I want the shear strain between [11-20] and [1-100] that brings the mean nearest-neighbour distance of TiNb2Mo3N6 (P3m1) to 2.154 Å, within 0.001 Å, and I find it through PBEsol calculations in VASP 6.6.1. In this workflow I am limited to the settings 0, +2.25, +4.5 and +6.75 %.

My first run is at 0 % and gives 2.161 Å.

Because the first run, at the end of the range, gave a value that was too high, I could only move in one direction. I chose +4.5 % and obtained 2.153 Å.

The search is complete after two runs, as the result falls within the tolerance.